### Screening of crystals that contain tin for a given band gap

Calculations with LAK in VASP 6.6.1 are used to find which of 14 crystals that contain tin has a band gap of 3.32 eV to within 0.20 eV, treating one candidate at a time.

For each candidate, the formation energy has already been calculated. The values are as follows.

```
candidate   structure  formation energy (eV/atom)
K2WSnO6         Fm-3m                      -2.268
SnSiO4            I-4                      -2.311
CdMoSnO6         P312                      -1.884
SrPtSn3          I4mm                      -0.530
Pt3Sn      Cu3Au type                      -0.352
K2SnBr6        P4/mnc                      -1.514
SnO2         fluorite                      -1.705
Si4Ge3Sn         Pmm2                       0.083
Ca2TiSnO6       Fm-3m                      -2.918
GeSn2C          P-4m2                       0.625
CoSn        NiAs type                       0.432
MgSnB2O6          R-3                      -2.597
CoIr2Sn3         Cmmm                      -0.050
SiSn3            P3m1                       0.169
```

The choice of the next candidate is guided by earlier results for crystals that contain tin, in which a higher formation energy is mostly accompanied by a smaller band gap. The first candidate is SnSiO4, with a calculated band gap of 3.94 eV. Because the result lies above the target, the choice falls on a crystal with a higher formation energy, namely CdMoSnO6 (-1.884 eV/atom). The calculated value is 2.29 eV. A straight line through the last two results puts the target at a formation energy of about -2.151 eV/atom. Of the remaining candidates, K2WSnO6 comes closest (-2.268 eV/atom), and it gives 3.30 eV. The result matches the target of 3.32 eV within the tolerance, so this crystal is the one sought, found after three runs.